This search looked for the biaxial strain in the (100) plane that brought the volume per atom of Mg3CoF8 (Cmmm) to 12.04 Å³, within 0.03 Å³, using MACE-MPA-0 calculations in MACE 0.3.16. The settings open to the runs were limited to -1, 0, +1 and +2 %.

A first run was made at 0 %, giving 11.65 Å³. The last value was too low. The next setting, +2 %, was taken from the side indicated by the fact that stretching a crystal usually gives it more volume, and the run gave 12.03 Å³. Since this lay within the tolerance, the search was complete.